Task: among 15 crystals that contain silver, find one with a formation energy of -1.7918 eV/atom, within 0.0700 eV/atom. I compute one candidate at a time, using LDA in Quantum ESPRESSO.

I already have the mean atomic mass for each candidate. It is listed here:

```
candidate       structure  mean atomic mass (u)
Ag3AuS2               R32                  97.5
AgBiO2               R-3m                  87.2
Ag5PdSn2             Pmm2                 110.4
Cu3Ag2AuSn2            Pm                 105.1
AgBS2               I-42d                  45.7
NiAg5Sn2             Pmm2                 104.4
AlAgO2              I-42d                  41.7
Ag2PtIr3             P4mm                 164.6
Sc4AgRh3            Im-3m                  74.6
CsAg4Se3           P4/mmm                 100.2
CrAg3ClO4          P4/nmm                  52.8
NaCuAgF4               Pc                  38.6
ScAgSn       half-Heusler                  90.5
Cu3Ag2PdSn2            Pm                  93.8
Cr2CuAgSe4             Cm                  73.9
```

I rely on a trend seen in earlier results for crystals that contain silver: a higher mean atomic mass usually means a higher formation energy.

ScAgSn comes first. It gives -0.5410 eV/atom. Too high. Moving to a lower mean atomic mass, the next choice is NaCuAgF4 (38.6 u), which yields -1.8082 eV/atom. That is the crystal sought. I needed two runs to find it.